### Which of the films with (100) faces came closest to the wanted ionisation energy

Which of 13 films with (100) faces had an ionisation energy of 6.50 eV, within 0.10 eV? To find out, we calculated the ionisation energy of one candidate at a time, using PBEsol in Quantum ESPRESSO.

We began by looking up the band gap of each candidate, which earlier calculations had already provided. These values are collected here.

| candidate | crystal structure | film | band gap (eV) |
|---|---|---|---|
| YSc2InN4(100) | I-4m2 | 4.6 Å | 1.0 |
| ScAlGa2O6(100) | – | 12 Å, Sc at the surface | 3.5 |
| Ga5Sb3As2(100) | – | 8 Å, As at the surface | 0.7 |
| Cd2HgSe2S(100) | Imm2 | 4.3 Å | 1.5 |
| RbNaLi2O2(100) | Pmn2_1 | 6.9 Å | 1.5 |
| Ga2AsP(100) | Pmn2_1 | 5.9 Å | 0.2 |
| LiZnPS4(100) | I-4 | 5.7 Å | 2.7 |
| Ga2InAs2P(100) | Imm2 | 4.0 Å | 1.4 |
| In5SbAs4(100) | I-4m2 | 6.6 Å | 0.2 |
| MgZn3CdSe5(100) | Imm2 | 8.2 Å | 1.8 |
| TiO2(100) | P4_2/mnm | 6.9 Å | 2.2 |
| GaCu2BS4(100) | I-4 | 12.7 Å | 1.2 |
| Ga3As2P(100) | Imm2 | 5.9 Å | 0.2 |

Among films with (100) faces, a larger band gap had mostly gone together with a higher ionisation energy in earlier results. This pattern helped us decide which candidate to try. We started with In5SbAs4(100). Its ionisation energy was 4.70 eV. The result was below the target. We therefore picked Cd2HgSe2S(100), with a larger band gap of 1.5 eV, and got 5.62 eV. A straight line through the last two results put the target at a band gap of about 2.7 eV. Of the candidates left, LiZnPS4(100) came nearest (2.7 eV), and it gave 6.32 eV. This was too low, so next we chose a crystal with a larger band gap: ScAlGa2O6(100), whose band gap is 3.5 eV. It gave 6.55 eV. Since this matched the target of 6.50 eV closely enough, we had found the crystal we wanted.